Which of the 10 crystals that contain selenium reaches a band gap of 1.40 eV, within 0.04 eV, follows from calculations with PBEsol in Quantum ESPRESSO, run for one candidate at a time.

The following table gives the formation energy of each candidate from earlier calculations.

```
candidate            formation energy (eV/atom)
ZnCd2Te2Se (P3m1)                        -0.421
ZnHg4Te4Se (R3m)                         -0.171
Cd3Se2S (Imm2)                           -0.577
Cs2Pd2PtSe4 (Fmmm)                       -0.726
ScAuSe2 (R-3m)                           -0.974
MgCu2SiSe4 (Pmn2_1)                      -0.514
K5LiSe3 (P-62m)                          -0.987
Pb5TeSe4 (C2/m)                          -0.500
In2CuAuTe2Se2 (C2)                       -0.237
Na6SeC (R-3m)                             0.183
```

In earlier results for crystals that contain selenium, the band gap is mostly smaller when the formation energy is higher. The candidates are chosen with this in mind.

A calculation for Cs2Pd2PtSe4, the first candidate, gives a band gap of 1.03 eV.

Too low. A candidate with a lower formation energy follows, namely K5LiSe3 at -0.987 eV/atom, and yields 1.41 eV.

K5LiSe3 meets the target with 1.41 eV, after two runs.